Among 8 crystals of two elements, a crystal with a minimum direct gap of 7.0 eV, within 0.2 eV, was sought. Candidates were calculated one after another with PBE0@PBE in GPAW. Before these calculations, the structures had been relaxed using r2SCAN.

The mean atomic mass of each candidate was already known and is listed in the following table.

| candidate | mean atomic mass (u) |
|---|---|
| Ge3N4 (P6_3/m) | 39.1 |
| ZnF2 (rutile) | 34.5 |
| ZnTe (P6_3mc) | 96.5 |
| CdTe (wurtzite) | 120.0 |
| Si11Ge5 (Pm) | 42.0 |
| CaF2 (Pnma) | 26.0 |
| Zn3P2 (P4_2/nmc) | 51.6 |
| SiO2 (Fd-3m) | 20.0 |

Among crystals of two elements, earlier results had shown that a higher mean atomic mass was mostly accompanied by a smaller minimum direct gap. I used this to choose the next candidate.

Starting with Ge3N4, the minimum direct gap was found to be 4.4 eV. Since the result was too low, the next candidate was chosen with a lower mean atomic mass. This was SiO2 (20.0 u), which gave 8.0 eV. Based on a linear estimate from the last two results, the target corresponded to a mean atomic mass of about 25.3 u. Next came CaF2, the nearest remaining candidate (26.0 u), which gave 10.8 eV. With CaF2, the value moved further from the target, against expectation. This indicated that other factors besides the mean atomic mass played a part, and the search continued. To bring the value down, the search moved to a higher mean atomic mass: ZnF2, with 34.5 u, gave 7.0 eV. This was the crystal that had been sought, and the search ended there.